Matching a wanted shear modulus within crystals of two elements

Which of 10 crystals of two elements has a shear modulus of 87 GPa, within 3 GPa? The shear modulus is computed one candidate at a time with MACE-MPA-0 in MACE.

Earlier calculations give the volume per atom of each candidate:

| candidate | structure | volume per atom (Å³) |
|---|---|---|
| Fe4Ni3 | C2/m | 11.59 |
| HfO2 | Pa-3 | 11.52 |
| HgF2 | fluorite | 15.20 |
| ThPt | Cmcm | 24.58 |
| Ga2Ru | Fddd | 14.42 |
| Sc2O3 | Pbcn | 11.50 |
| PtSi | Pnma | 15.18 |
| LaZn | CsCl type | 26.65 |
| La3Al | Cu3Au type | 30.91 |
| W3Mo4 | C2/m | 15.84 |

For crystals of two elements, previous calculations show volume per atom and shear modulus mostly moving in opposite directions: a larger volume per atom, a lower shear modulus. The choice follows from that.

1. First candidate ThPt, result 22 GPa.
2. As the value fell short of the target, Fe4Ni3, whose volume per atom is smaller at 11.59 Å³, was calculated next and gave 50 GPa.
3. Fell short. Next, Sc2O3, whose volume per atom is smaller at 11.50 Å³, gives 88 GPa.

This crystal fits, so the search stops.